At what biaxial strain in the (0001) plane does the maximum zone-centre phonon frequency without LO shift of BN (wurtzite) come to 1097.28 cm⁻¹, within 1.00 cm⁻¹? The runs below, done with PBE in CP2K 2026.2, answer this. I should say that runs are possible at -0.75, 0, +0.75 and +1.5 % and at nothing in between.

The first setting tried was 0 %, and it gave 1115.66 cm⁻¹.

This is above the target, but a single run doesn't show which way to move. A second run at −0.75 % gave 1125.25 cm⁻¹.

Going by a straight line through the last two points, the target should be reached near +1.44 %. The nearest available setting, +1.5 %, gave 1097.32 cm⁻¹.

With 1097.32 cm⁻¹ at +1.5 %, the target is met. In all, this took three runs.